**The band gap of crystals that contain indium: looking for a match**

We search 10 crystals that contain indium for a band gap of 1.62 eV, allowing 0.09 eV either way. One candidate at a time, the band gap is calculated with LAK in VASP. The crystal structures had been relaxed beforehand with PBE. The table below lists the mean atomic mass of each candidate, which is already known.

| candidate | structure | mean atomic mass (u) |
|---|---|---|
| AlGa2InSb4 | Cm | 96.04 |
| Zr3Ti3In2C2 | P4mm | 67.09 |
| ScIn3O6 | Cm | 48.54 |
| GaIn2SbN2 | P3m1 | 74.86 |
| Al3In3Co2Cu2 | Pm | 67.04 |
| AlGaIn2N4 | Ama2 | 47.80 |
| In2O3 | C2/m | 55.53 |
| In2BiSb | R3m | 140.09 |
| Y4AlInN6 | Pmmn | 48.46 |
| GaInO3 | R32 | 46.51 |

Among crystals that contain indium, a higher mean atomic mass usually goes with a smaller band gap, according to earlier results. This helps us decide which candidate to try next.

1. The search opens with ScIn3O6, whose calculated band gap is 2.35 eV.
2. We are too high, which points to a crystal with a higher mean atomic mass. With 67.09 u, Zr3Ti3In2C2 fits, and it gives 0.00 eV.
3. A straight line through the last two results puts the target at a mean atomic mass of about 54.30 u. Of the candidates left, In2O3 comes nearest (55.53 u), and it gives 1.54 eV.

So this crystal is the one we were searching for, and we can stop here.